The question is which of 15 crystals of four elements reaches a Young's modulus of 125.57 GPa, with a tolerance of 9.00 GPa. Candidates are calculated individually with PBE in SIESTA. The formation energy of each candidate is known from earlier calculations and is listed below.

| candidate | structure | formation energy (eV/atom) |
|---|---|---|
| NaLiTa2O4 | P-3m1 | -2.3367 |
| KLi2AuO2 | I4mm | -1.3250 |
| MgZnAl4O8 | F-43m | -2.8196 |
| Na2TaNbO6 | P4/mmm | -2.6338 |
| AlGa2AsP2 | P3m1 | -0.4625 |
| Sr2HfSnO6 | C2/m | -2.8604 |
| NaZn2TlF6 | Pmm2 | -2.4042 |
| NaZn2CuH6 | Fm-3m | 0.2769 |
| CaSc2CO2 | I4/mmm | -2.0862 |
| Ca4Li2CdAg | R-3m | -0.1880 |
| MgHf2ZnO6 | R3 | -3.0353 |
| Li2HfNiS4 | P2/m | -1.1603 |
| ZnCdW2O8 | P2 | -1.9018 |
| Na4PtRuSb4 | C2/m | -0.2314 |
| NiCu2AuSn4 | P3m1 | -0.0320 |

The candidates are crystals of four elements. For such crystals of four elements, earlier results link a higher formation energy with a lower Young's modulus in most cases. The choice relies on this link.

1. For the first candidate, AlGa2AsP2, the Young's modulus comes out as 112.53 GPa.
2. Since the value is below the target, a crystal with a lower formation energy is chosen next. This is KLi2AuO2 (-1.3250 eV/atom), which gives 58.85 GPa.
3. The result for KLi2AuO2 moved away from the target, against the rule of thumb, so formation energy alone does not decide the outcome. The search continues. Since the value is below the target, a crystal with a lower formation energy is chosen next. This is NaLiTa2O4 (-2.3367 eV/atom), which gives 248.36 GPa.
4. Joining the two most recent results by a straight line indicates a formation energy of about -1.6812 eV/atom. Among those left, ZnCdW2O8 (-1.9018 eV/atom) lies nearest and gives 98.87 GPa.
5. On a linear estimate, the target corresponds to a formation energy of about -1.9795 eV/atom. Among the candidates not yet tried, CaSc2CO2 is closest with -2.0862 eV/atom. Its result is 119.50 GPa.

The result matches the target of 125.57 GPa within the tolerance, so this crystal is the one sought.